Worked example: finding the pressure at which HfMoO5 (C2) reaches a chosen volume per atom

Let us find the pressure at which HfMoO5 (C2) reaches a volume per atom of 11.851 Å³, to within 0.040 Å³. We try settings one at a time, calculating each with UPET at the PET-MAD-S 1.6 level. The available settings are limited to 0, 2, 4 and 8 GPa.

The first run, at 0 GPa, gives 12.325 Å³.

The current value is too high, and pressure lowers the volume per atom. Both together point to 4 GPa as the next setting. Running it gives 11.872 Å³. This is within the tolerance, so the search ends here.